**Locating the pressure at which AlB2N3 (Fmm2) reaches a set lattice parameter c**

We search for the pressure that brings the lattice parameter c of AlB2N3 (Fmm2) to 4.651 Å, allowing 0.001 Å, using LDA in SIESTA. Runs are possible only at 0, 1, 2 and 3 GPa, so the answer is limited to these settings.

The first run, at 0 GPa, gives 4.670 Å. The current result is too high, and pressure usually shortens the lattice parameters. The search accordingly continues with 2 GPa and obtains 4.657 Å. From the last two runs, a linear estimate gives 2.9 GPa. At 3 GPa, the closest available setting, the result is 4.651 Å. That meets the target of 4.651 Å within the tolerance. The search ends after three runs.